Which of the 8 films that contain mercury has an ionisation energy of 6.03 eV, within 0.04 eV, is found by calculating candidates in turn with LDA in PySCF. Before these calculations, the structures were relaxed with PBEsol.

Previous calculations provide the band gap of all candidates. They are collected in the following table.

| candidate | crystal structure | film | band gap (eV) |
|---|---|---|---|
| Hg2Pb3Te5(11-20) | – | 11 Å, Hg at the surface | 0.168 |
| HgS(10-10) | P3_221 | 11.9 Å | 1.402 |
| HgSe(11-20) | wurtzite | 6.5 Å | 1.063 |
| Hg2TeSe(110) | – | 9 Å, Te at the surface | 0.486 |
| CdHgTeS(11-20) | R3m | 4.4 Å | 1.600 |
| Hg5Se4S(11-20) | R3m | 8.6 Å | 0.533 |
| CdHgS2(100) | Pmn2_1 | 4.2 Å | 1.905 |
| Hg2SeS(110) | – | 9 Å, S at the surface | 0.565 |

The choice is guided by earlier results for films that contain mercury: in these, a larger band gap mostly comes with a higher ionisation energy.

The search begins with CdHgTeS(11-20), which gives 5.51 eV.

Too low. Next is a crystal with a larger band gap, namely CdHgS2(100) (1.905 eV), which gives 6.04 eV.

The tolerance is met, and the search ends with this crystal.